Which strain along [11-20] under uniaxial stress gives Mo2TeSe3 (P3m1) a minimum direct gap of 1.555 eV, within 0.010 eV? Each run is an HSE06 calculation in PySCF. Geometry relaxation was done separately, with PBE+D3(BJ). Calculations can be done at -2.4, -1.2, 0, +1.2 and +2.4 % only.

Starting at 0 %, the result is 1.530 eV. Too low. One run does not show which way to go, so a second run is made at -2.4 %: 1.651 eV. Bracketed by -2.4 % and 0 %. Next run at -1.2 %, between them, gives 1.589 eV. Neither -1.2 % nor 0 % gives a result within the tolerance, although the target of 1.555 eV lies between them and no setting lies between the two. The nearer result comes from 0 %: 1.530 eV. Interpolating linearly gives roughly -0.5 % for the setting that would hit the target.